Which of the crystals of space group R-3m has the wanted minimum direct gap

Of 15 crystals of space group R-3m, I want the one whose minimum direct gap is 2.090 eV, within 0.090 eV. Calculations with rev-vdW-DF2 in CP2K 2026.2 are done for one candidate at a time.

Below, the candidates are listed with their formation energy, taken from earlier calculations.

| candidate | formation energy (eV/atom) |
|---|---|
| ScGaN2 | -1.1500 |
| ScAlN2 | -1.7599 |
| NaInBr4 | -1.1343 |
| SrAs2C | 0.2170 |
| YAlN2 | -1.4893 |
| NaBiTe2 | -0.5567 |
| Mg3ZnSe4 | -1.0057 |
| Bi2TeS2 | -0.3480 |
| Pb8Te4SeS3 | -0.5773 |
| Bi2TeSe2 | -0.3194 |
| HfGe5N8 | -0.2989 |
| YGaN2 | -0.9750 |
| SrCN2 | -0.9527 |
| Mg3ZnS4 | -1.3178 |
| NaInCl4 | -1.3613 |

For crystals of space group R-3m, earlier results suggest that a higher formation energy mostly goes with a smaller minimum direct gap, and the choice of candidates follows this.

1. The calculation for NaInBr4, the first candidate, gives 1.186 eV.
2. Below target. The next choice is YAlN2, with a lower formation energy of -1.4893 eV/atom, giving 2.095 eV.

So this is the crystal that fits the target of 2.090 eV. The search ends after two runs.